Using VASP with PBEsol, we change the pressure for HfZn2SnO6 (R3) until its lattice parameter c lies within 0.0200 Å of 14.0516 Å. You can run the calculation at 0, 4, 8 and 16 GPa, but at no other setting.

The run at 0 GPa comes first and returns 14.1789 Å.

The value so far is too high. Since pressure usually shortens the lattice parameters, the next setting is 4 GPa, which gives 14.0441 Å. That meets the target 14.0516 Å within the tolerance. Search complete after two runs.